Calculations with r2SCAN in GPAW are used to find a suitable pressure for SrZrO3 (cubic perovskite). The target is a band gap of 4.020 eV. The tolerance is 0.004 eV. The crystal structures were relaxed beforehand with PBEsol. Runs are possible only at the following settings: 0, 1.5, 3 and 6 GPa.

The first run is at 0 GPa. It gives 3.939 eV. The first run used the setting at one end of the range, and its value is too low. Only settings on one side of it remain. The next run uses 1.5 GPa. It gives 3.962 eV.

The last two results define a straight line. This line meets the target at about 5.3 GPa. The next run uses the nearest setting, 6 GPa, and gives 4.022 eV. The result is close enough to the target. The search finishes after three runs.